Which thickness of a film with (001) faces gives CsBr (rock salt) the band gap we want?

Using HSE06 in Quantum ESPRESSO 7.5, I look for the thickness of a film with (001) faces at which the band gap of CsBr (rock salt) equals 5.317 eV, within 0.002 eV. For the structures themselves I relied on a prior relaxation with PBEsol. For this exercise, runs are possible at 3.6, 7.2, 10.8 and 14.4 Å only.

The first calculation is at 3.6 Å. It gives 5.086 eV. Because the first setting was already the last one available in its direction, a value that is too low leaves me with one side to search. I pick 7.2 Å and obtain 5.311 eV. I keep going the same way, to 10.8 Å, since the last step was right but too short. It yields 5.312 eV. That step was in the right direction, though too small. At 14.4 Å, further along, I get 5.318 eV. This is within the tolerance of the target, so I stop here after four runs.